**A target density in crystals of the ReO3 type**

So we have 13 crystals of the ReO3 type to pick from. Target density: 2.7 g/cm³, tolerance 0.3 g/cm³. Calculations are PBE in the unnamed plane-wave code, one crystal at a time.

For each candidate we already know the mean atomic mass. Here it is:

| candidate | mean atomic mass (u) |
|---|---|
| BiF3 | 66.5 |
| Nb3W | 115.6 |
| AlW3 | 144.6 |
| Pb3Se | 175.1 |
| HfGe3 | 99.1 |
| MnCl3 | 40.3 |
| TiPt3 | 158.3 |
| TaC3 | 54.2 |
| TiC3 | 21.0 |
| WSe3 | 105.2 |
| OsI3 | 142.7 |
| TaI3 | 140.4 |
| Ga3C | 55.3 |

We look at earlier results for crystals of the ReO3 type. Those with a higher mean atomic mass mostly show a higher density. So we choose with that in mind. For Nb3W, the density is 6.5 g/cm³. That's our starting point. Too high. So next we want a lower mean atomic mass. That's MnCl3, at 40.3 u. It gives 2.5 g/cm³. That matches 2.7 g/cm³. This is the one. It took two runs.